### Finding the share of Sb replaced by P that gives GaSb (zinc blende) a chosen volume per atom

Suppose we need the volume per atom of GaSb (zinc blende) to be 25.44 Å³, within 0.40 Å³. We find the share of Sb replaced by P that achieves this by calculating with LDA in CP2K at one setting after another. Runs were not possible at arbitrary settings. We could use 0, 25, 50, 75 and 100 % and no others.

At 100 %, the starting point, the calculation yields 19.71 Å³. With the starting setting at one extreme and its result too low, the remaining options all lay in one direction. Following that direction, 75 % was run next and gave 21.58 Å³. Assuming the result changes linearly through the last two runs, the target lies at about 23 %. Using the nearest possible setting, 25 %, we obtain 25.59 Å³. This result meets the target within the tolerance, so we stopped the search at this point.